This section searches for the pressure that gives CeRu4P12 (Im-3) a mean nearest-neighbour distance of 2.3174 Å, within 0.0020 Å, using LDA in the unnamed code. In this workflow the setting can take the values 0, 2, 4, 6 and 8 GPa and nothing in between.

A first run at 0 GPa yields 2.3537 Å. The current value is too high. Since pressure usually brings the atoms closer together, the next setting has to lie on the side that corrects this, which is 4 GPa. It gives 2.3349 Å. From a straight line through the last two points, the target should lie near 7.7 GPa. The nearest setting we can use is 8 GPa, and it gives 2.3176 Å. With that, the target is reached within the tolerance and the workflow stops.